# In2O3 (R-3c): adjusting the share of In replaced by Ga to match a given band gap

The task: find the share of In replaced by Ga at which In2O3 (R-3c) has a band gap of 1.30 eV, give or take 0.08 eV. Each trial is a PBEsol calculation run in ABINIT 10.8.3. The available settings are limited to 0, 25, 50, 75 and 100 %.

The first run, at 100 %, gives 2.74 eV.
We began at one end of the range and got a value above the target. The search can only continue in one direction now. Trying 50 % gives 1.71 eV.
A linear estimate from the last two runs puts the target at roughly 30 %. The nearest setting we can use is 25 %, which gives 1.34 eV.
That is within the tolerance of the target, so no further runs are needed.